The question addressed by these PBEsol calculations in VASP is at which biaxial strain in the (001) plane the volume per atom of MgZn2 (cubic Laves) equals 15.45 Å³, within a tolerance of 0.02 Å³. Runs can be performed at -3, -2, -1 and 0 %, and at no settings in between.

We start at 0 %, where the calculation yields 15.91 Å³. At this point the result is too high. It is known that stretching a crystal usually gives it more volume. This points the search toward −1 %, where the value is 15.69 Å³. According to a straight line through the previous two runs, the target lies at about −2.1 %. At −2 %, the setting closest to this, the calculation gives 15.50 Å³. The last step went in the right direction but not far enough, so the next run is at −3 %, further on. It gives 15.44 Å³. Since this falls within the tolerance, the search is finished.